Here we search for the strain along [11-20] under uniaxial stress that brings the density of AlGa2In2N5 (R3m) to 7.545 g/cm³, to within 0.006 g/cm³. Each trial is a calculation with LDA in VASP 6.6.1. Only 0, +1, +2 and +3 % are available as settings for the runs, and any answer must be chosen from among them.

At 0 %, the starting point of the search, the result is 7.585 g/cm³. Since the result so far is too high and since stretching a crystal usually lowers its density, the sensible next step is +2 %. Running it gives 7.509 g/cm³.

If we draw a straight line through the two most recent results, it meets the target near +1.1 %. We therefore run at +1 %, the closest available setting, and get 7.548 g/cm³. That result is close enough to the target, 7.545 g/cm³, and the search ends after three runs.